### Search among crystals that contain hydrogen for a given density

Target: a density of 0.97 g/cm³, within 0.20 g/cm³, among 10 crystals that contain hydrogen. Each candidate is calculated in turn with PET-OMat-S in UPET.

The candidates, with their known mean atomic mass:

```
candidate                 mean atomic mass (u)
ScTaH2 (Pmmm)                               57
SrAlSiH (P3m1)                              36
SrHF (half-Heusler)                         36
KSrH3 (cubic perovskite)                    26
TiMoHN (R3m)                                40
PrH3O3 (P6_3/m)                             27
LiH2IO (Cmcm)                               30
ZrGeH3 (Cmcm)                               33
BH3 (ReO3 type)                              3
CaMgHN (C2)                                 20
```

Previous results for crystals that contain hydrogen indicate that a higher mean atomic mass mostly comes with a higher density. Candidates were chosen with this in mind.

The first candidate is LiH2IO, with a density of 3.23 g/cm³. Since the last value exceeds the target, a candidate with a lower mean atomic mass is chosen. CaMgHN (20 u) gives 2.47 g/cm³. The result is too high, so a crystal with a lower mean atomic mass is taken next: BH3, with 3 u. It gives 1.04 g/cm³. The target of 0.97 g/cm³ is met by this crystal. The search is complete after three runs.